For K3AuO (Pm-3m), we search for the pressure that gives a minimum direct gap of 0.49 eV within 0.01 eV, using PBEsol in FLEUR. We take the crystal structures from relaxations carried out with r2SCAN. A run is possible at 0, 1.5, 3 and 4.5 GPa, and at no setting in between or beyond.

Starting at 4.5 GPa, the calculation gives 0.38 eV. A value that is too low at the outermost setting leaves only one direction open. The search therefore tries 3 GPa next and obtains 0.43 eV.

A straight line through the two latest runs hits the target at roughly 1.2 GPa. At 1.5 GPa, the nearest available setting, the result is 0.49 eV. With this result inside the tolerance, the search is complete.